Searching films with (010) faces that contain gold for a given surface energy

Task: among 8 films with (010) faces that contain gold, find one with a surface energy of 1.05 J/m², within 0.03 J/m². The surface energy is calculated one candidate at a time with EAM in LAMMPS. Earlier calculations give the mean nearest-neighbour distance of each candidate:

| candidate | crystal structure | film | mean nearest-neighbour distance (Å) |
|---|---|---|---|
| AgAu(010) | Pmmn | 12.1 Å | 2.802 |
| Ni2AgAu(010) | C2/m | 5.5 Å | 2.531 |
| AgAu3(010) | C2/m | 8.6 Å | 2.733 |
| AgAu3Pd2(010) | C2/m | 12.8 Å | 2.746 |
| AgAuPt2(010) | C2/m | 8.4 Å | 2.664 |
| CuAu(010) | C2/m | 9.6 Å | 2.633 |
| AgAu2Pt3(010) | Amm2 | 6.9 Å | 2.650 |
| AgAu2(010) | Immm | 4.1 Å | 2.743 |

For films with (010) faces that contain gold, a larger mean nearest-neighbour distance has mostly come with a lower surface energy in earlier results, and the choice uses this.

Starting with AgAuPt2(010) gives 1.72 J/m². The last result is above the target, so the search moves to a larger mean nearest-neighbour distance. AgAu(010), with 2.802 Å, gives 1.03 J/m². That matches 1.05 J/m² within the tolerance, so this is the crystal.